Tuning the strain normal to the plane of TiNb2Re (P2/m) by biaxial strain in the (001) plane

This section determines, by PET-OMAD-S calculations in UPET, the biaxial strain in the (001) plane for which the strain normal to the plane of TiNb2Re (P2/m) is 2.77 %, within 0.30 %. Results may be obtained at -2.4, -1.2, +1.2 and +2.4 %, but not at intermediate or other settings.

A first calculation at +1.2 % gives a value of -1.28 %. At this stage the result was too low. It is known that a crystal that is stretched in a plane usually gets thinner across it. Accordingly, the search moved to -1.2 %, where the calculated value was 1.38 %. A linear estimate from the last two runs places the target near -2.5 %. The closest available setting is -2.4 %, which gives 2.96 %. This satisfies the tolerance. In total the search comprised three runs.